PBEsol+D3(BJ)+ATM calculations in GPAW 26.7.0, one candidate at a time, are used to find which of 11 crystals that contain titanium has a density of 7.16 g/cm³ to within 0.10 g/cm³. The table lists the mean atomic mass, known beforehand, for each candidate.

```
candidate   structure  mean atomic mass (u)
TiTeSe           P3m1                    85
TiAl        CsCl type                    37
BaTiO3           P4mm                    47
TiO           WC type                    32
TiTe2       CdI2 type                   101
TiAl3      Cu3Au type                    32
TiSe        NiAs type                    63
TiAu        CsCl type                   122
Ti3Sn           Fm-3m                    66
Ti3Al           P-6m2                    43
TiAl3            Pmm2                    32
```

In earlier results for crystals that contain titanium, mean atomic mass and density mostly rise together: a higher mean atomic mass goes with a higher density. The next candidate is chosen on that basis. The first candidate is TiO. Its density comes out as 5.72 g/cm³. The result is too low. Moving to a higher mean atomic mass, BaTiO3 at 47 u gives 6.21 g/cm³. A linear estimate puts the target at a mean atomic mass of about 76 u. TiTeSe comes nearest with 85 u and yields 6.57 g/cm³. Below target. Next is TiTe2, with a higher mean atomic mass of 101 u: 7.14 g/cm³. The result is close enough to 7.16 g/cm³, and the search ends with this crystal.